TaCo2Ir (P4/mmm): finding the pressure that gives a chosen Fermi velocity

Which pressure brings the Fermi velocity of TaCo2Ir (P4/mmm) to 3.082 ×10⁵ m/s, within 0.010 ×10⁵ m/s? Calculations with PBEsol+SOC, carried out in GPAW, settle this. The structures used here come from an earlier relaxation with PBEsol. Only the settings 0, 5, 10 and 15 GPa can be computed.

A first calculation at 0 GPa gives 3.055 ×10⁵ m/s. With the first run at the edge of the range and its value too low, one side of the range is closed. The next run is at 10 GPa. Its value is 3.181 ×10⁵ m/s.

Since the target falls between the values at 0 GPa and 10 GPa, we try 5 GPa. The result is 3.120 ×10⁵ m/s. The settings 0 GPa and 5 GPa are neighbours in the list of those available. The target of 3.082 ×10⁵ m/s lies between their results. Neither result falls within the tolerance. The closer of the two is 0 GPa, with 3.055 ×10⁵ m/s. A straight line between the two results reaches the target at about 2.1 GPa.